Sought: the biaxial strain in the (100) plane at which Ti3O5 (C2/m) has an in-plane stress of -2.916 GPa, within 0.400 GPa. Calculated with PBEsol in VASP 6.6.1. The available settings are limited to -1, -0.5, +0.5 and +1 %.

The first run, at -0.5 %, gives -1.824 GPa.

The value so far is too high. Since more stretching needs more tensile stress, the next run uses -1 %, which gives -3.618 GPa. No available setting gives -2.916 GPa within the tolerance. It falls between the results for -1 % and -0.5 %, and the closer of these is -1 %, with -3.618 GPa. Linear interpolation suggests about -0.80 %.